# Selecting from crystals of space group I-4 by effective electron mass

This search goes through 9 crystals of space group I-4 to find an effective electron mass of 0.273 mₑ, within 0.030 mₑ. One candidate is calculated at a time, using PBEsol in VASP 6.6.1.

Earlier calculations give the minimum direct gap for each candidate, as listed below.

```
candidate   minimum direct gap (eV)
CdAgAuSiS4                    0.573
YAlIn2N4                      1.587
ScSbO4                        3.553
Cu2GePbS4                     0.939
InPS4                         2.414
BaSrTiSnO6                    3.073
AlPS4                         2.494
GaPO4                         5.054
LiGeBS4                       2.881
```

Earlier results for crystals of space group I-4 show that those with a larger minimum direct gap mostly have a larger effective electron mass. This guides the choice of the next candidate.

1. The first candidate is BaSrTiSnO6. Its effective electron mass comes out as 0.560 mₑ.
2. Too high. The search moves to a smaller minimum direct gap and takes InPS4 (2.414 eV). Its result is 0.349 mₑ.
3. The value lies above the target, so the next candidate needs a smaller minimum direct gap. YAlIn2N4, with 1.587 eV, gives 0.257 mₑ.

That matches the target of 0.273 mₑ, so this is the crystal sought. The search stops here.